The target is a band gap of 0.489 eV for Se (P3_121), within 0.010 eV. To find the biaxial strain in the (0001) plane that gives it, runs with PBE+D3(BJ) in GPAW were made. Runs are restricted to -0.75, 0, +0.75 and +1.5 %, and no intermediate settings can be computed.

At +1.5 %, the first run gives 0.560 eV. A value that is too high, from a first run at an extreme setting, leaves settings on one side only. Next in line was 0 %, which gave 0.422 eV.

Drawing a straight line through the last two results puts the target near +0.73 %, so the next run is at +0.75 %. It gives 0.494 eV. Since the result falls within the tolerance of the target, the search ends.